Dependence of the pressure of PbTiO3 (cubic perovskite) on isotropic strain

At which isotropic strain does the pressure of PbTiO3 (cubic perovskite) equal -6.3 GPa, within 0.6 GPa? The question is answered by r2SCAN calculations in the unnamed code. Results may be obtained at -1.05, -0.68, +0.43 and +1.2 %, but not at intermediate or other settings.

Starting at -0.68 %, the calculation gives 4.1 GPa. At this stage the result was too high. It is known that compressing the lattice raises the pressure. Accordingly, the search moved to +0.43 %, where the calculated value was -2.4 GPa.

The straight line through the two most recent points crosses the target at about +1.10 %. A run at +1.2 %, the nearest available setting, gives -6.4 GPa. This satisfies the tolerance. In total the search comprised three runs.